## Al6CoNi5 (P2/m): setting the volume per atom by varying the biaxial strain in the (001) plane

The aim is to find the biaxial strain in the (001) plane that brings the volume per atom of Al6CoNi5 (P2/m) to 11.724 Å³, with a tolerance of 0.010 Å³. Runs were done with MACE-MPA-0 in MACE. The available settings are limited to -2.4, -1.6, -0.8 and 0 %.

Starting at −0.8 %, the result is 11.860 Å³. The value so far is too high. Since stretching a crystal usually gives it more volume, the next run uses −2.4 %, which gives 11.729 Å³. That lies within the tolerance, and no further runs were needed.